# Matching a wanted transverse strain for CrWN2 (Pmm2) by adjusting the strain along [010] under uniaxial stress

Target: a transverse strain of -0.23 % for CrWN2 (Pmm2), give or take 0.04 %. The setting to find is the strain along [010] under uniaxial stress. Calculations are done with r2SCAN in VASP. The available settings are -2, -1, +1 and +2 %. There are no runs at any other setting.

Starting point: -2 %, which gives 0.41 %. We know that a crystal that is stretched in one direction usually shrinks across it. With the current value too high, that points to -1 %, and the run there gives 0.20 %. A linear estimate from the last two runs gives about +1.0 %. The closest available setting is +1 %, and it gives -0.21 %. That is within the tolerance, so the search stops here.